Selection of a crystal from crystals with the fluorite structure that contain sulfur by its volume per atom

The question is which of 10 crystals with the fluorite structure that contain sulfur has a volume per atom of 17.84 Å³, within 0.30 Å³. The volume per atom is calculated for one candidate at a time with PBE in VASP 6.6.1. The mean atomic mass is already known for every candidate and is listed below.

| candidate | mean atomic mass (u) |
|---|---|
| MoS2 | 53 |
| BeS2 | 24 |
| SnS2 | 61 |
| LiS2 | 24 |
| PdS2 | 57 |
| EuS2 | 72 |
| PbS2 | 90 |
| TeS2 | 64 |
| WS2 | 83 |
| PtS2 | 86 |

For crystals with the fluorite structure that contain sulfur, earlier results show that a higher mean atomic mass mostly goes with a larger volume per atom. This was used to guide the choice.

The search begins with EuS2. Its volume per atom comes out as 24.60 Å³. To bring the result down, BeS2 was tried, having a lower mean atomic mass of 24 u. It gives 15.30 Å³. As the result is below the target, MoS2 was chosen next for its higher mean atomic mass (53 u). This gives 17.52 Å³. Taking the last two results as a straight line, the target corresponds to a mean atomic mass of roughly 57 u. PdS2 (57 u) is the nearest remaining candidate, and 17.74 Å³ is obtained for it. With the target of 17.84 Å³ matched within tolerance, the search ends at this crystal after four runs.